**Search among crystals of space group Cc for a target longitudinal speed of sound**

Target: longitudinal speed of sound of 6.9 km/s (tolerance 0.1 km/s). Candidates: 12 crystals of space group Cc. Method: PET-OMat-S, UPET 0.3.1, one candidate per run. Mean atomic mass of the candidates, known in advance:

| candidate | mean atomic mass (u) |
|---|---|
| AlTlAsP | 84 |
| MgMnZnN3 | 31 |
| CdPbAsP | 106 |
| HfGe2N4 | 54 |
| AlAgSeS | 61 |
| InAgSeS | 83 |
| ZnSnAsP | 72 |
| Pd3PtSi3Ge | 84 |
| CdAg2SnTe3S | 108 |
| GaCuSeS | 61 |
| WSnO5 | 55 |
| Au2SiS3 | 86 |

Among crystals of space group Cc, a higher mean atomic mass has mostly gone with a lower longitudinal speed of sound in earlier results, and the search uses this.

1. The first candidate is CdPbAsP. Its longitudinal speed of sound is 3.4 km/s.
2. Since the value is below the target, MgMnZnN3 is chosen for its lower mean atomic mass (31 u). Result: 6.9 km/s.

Search complete: this crystal meets 6.9 km/s.